# Tuning the density of Al2SbP (P4/mmm) by pressure

At which pressure does the density of Al2SbP (P4/mmm) come to 4.64 g/cm³, within 0.01 g/cm³? Calculations with PBEsol in GPAW answer this. Runs are available only at the following settings: 0, 1.5, 3 and 6 GPa.

The first calculation is done at 0 GPa and comes out at 4.35 g/cm³. So far the result is too low. It is known that pressure raises the density, which points the search toward 3 GPa. That run gives 4.50 g/cm³. From a straight line through the two latest results, the target should be reached at roughly 5.8 GPa. At 6 GPa, the nearest setting available, the result is 4.64 g/cm³. That falls within the tolerance, which completes the search in three runs.